Calculations with PBEsol, performed in VASP, are used to determine the strain along [11-20] under uniaxial stress at which CoPtO2 (R-3m) attains a volume per atom of 10.023 Å³, within 0.010 Å³. Results may be obtained at -4.5, -3, -1.5 and 0 %, but not at intermediate or other settings.

Starting at 0 %, the calculation gives 10.086 Å³. At this stage the result was too high. It is known that stretching a crystal usually gives it more volume. Accordingly, the search moved to -1.5 %, where the calculated value was 10.018 Å³.

As this is within the tolerance of the target value, no further runs were made. The search required two runs. Interpolation between the runs places exactly 10.023 Å³ at about -1.39 %.